Which share of Ni replaced by Co gives Mg2Ni (P6_222) a volume per atom of 17.313 Å³, to within 0.002 Å³? We find out by calculating with MACE-MPA-0 in MACE 0.3.16. The settings we can actually compute are 0, 33.3, 50, 83.3 and 100 %, and that is the full list.

We start at 0 % and get 17.318 Å³. Starting at an end of the range, we get a value that is too high. That leaves one direction to search in. 50 % comes next and gives 17.305 Å³.

If we draw a straight line through the last two points, it reaches the target near 19 %. We run the closest available setting, 33.3 %, and get 17.312 Å³. Close enough: the result sits within the tolerance, so the search ends here.